The question was which of 12 crystals of space group Pmn2_1 would reach a minimum direct gap of 3.834 eV, to within 0.200 eV. To answer it, the minimum direct gap was calculated for one candidate after another with PBEsol, using GPAW. For the geometry, structures that had previously been relaxed with PBE were used.

Before the search began, the mean atomic mass of each candidate was known. It is given below.

| candidate | mean atomic mass (u) |
|---|---|
| Si3Sn | 50.74 |
| Li3PO4 | 14.47 |
| GaAlN2 | 31.18 |
| Li3VO4 | 16.97 |
| CdPbSe2 | 119.39 |
| CdPbS2 | 95.93 |
| CdPbTe2 | 143.70 |
| PbSO4 | 50.54 |
| GaInN2 | 53.14 |
| CsClO3 | 43.27 |
| SnSiO4 | 35.13 |
| Cd2SeS | 83.96 |

Earlier results for crystals of space group Pmn2_1 showed that those with a higher mean atomic mass mostly had a smaller minimum direct gap, and this was used to guide the choice of candidates. First, CdPbS2 was calculated, giving a minimum direct gap of 1.509 eV. This was too low, so a crystal with a lower mean atomic mass was chosen next: PbSO4, whose mean atomic mass was 50.54 u. It gave 3.910 eV. This was the crystal that was being looked for, so the search ended.